The question was which of 12 crystals of the CsCl type has a Debye temperature of 384.4 K, within 10.0 K. I calculated the Debye temperature one candidate at a time with PBE in Quantum ESPRESSO 7.5.

For guidance I had the mean atomic mass of all candidates already, as in this table.

```
candidate,mean atomic mass (u)
GaRu,85
TaNb,137
InPd,111
AlRu,64
ZrRu,96
LiHg,104
TlCl,120
LiPt,101
NbMo,94
FeCo,57
MgAu,111
YHg,145
```

For crystals of the CsCl type, previous results suggest that the mean atomic mass and the Debye temperature mostly move in opposite directions. Candidates with a higher mean atomic mass should therefore have a lower Debye temperature, and I chose on that basis. YHg came first and gave 192.6 K. The value was below the target. Going to a lower mean atomic mass meant LiHg, at 104 u, which gave 168.9 K. Contrary to the rule of thumb, LiHg ended up further from the target, so other things besides the mean atomic mass matter too. Since the result was too low, I moved to a crystal with a lower mean atomic mass, AlRu (64 u), and got 515.1 K. A linear estimate from the last two results gives a mean atomic mass of about 79 u. The nearest candidate still left was GaRu (85 u), which gave 414.9 K. Going by a straight line through the last two results, a mean atomic mass of about 91 u should hit the target. That made NbMo, with 94 u, the next choice, and it gave 383.3 K. That matches the target of 384.4 K, so the search among the crystals ended here after five runs.